For GaAlSb2 (R3m), the share of Sb replaced by As was sought at which the volume per atom equals 24.264 Å³ to within 0.300 Å³, using UPET with PET-MAD-S 1.6. Runs can be carried out at 0, 12.5, 50, 75 and 100 % and at no other settings.

The first run, at 50 %, gave 25.938 Å³. As the result lies above the target and the trend is not yet known, a second point was calculated at 75 %, with the result 24.391 Å³. The target of 24.264 Å³ is thereby met within the tolerance, and the search was stopped.